The task is to tune the biaxial strain in the (001) plane for Ge4Se3S (Pm) until its minimum direct gap is 2.156 eV, give or take 0.020 eV. Each run is a PBE0 calculation in PySCF. The structures used here come from an earlier relaxation with rev-vdW-DF2. The setting is limited to a fixed set. It can take -3, -2, -1 and 0 %, and nothing in between.

The first run is at 0 %. It gives 2.284 eV. The first run used the setting at one end of the range, and its value came out too high. Only settings on one side remain, so -2 % is next. It gives 1.982 eV.

From the last two runs, a linear estimate gives about -0.8 %. The closest setting we can use is -1 %. This gives 2.153 eV. This meets the target of 2.156 eV. The search took three runs.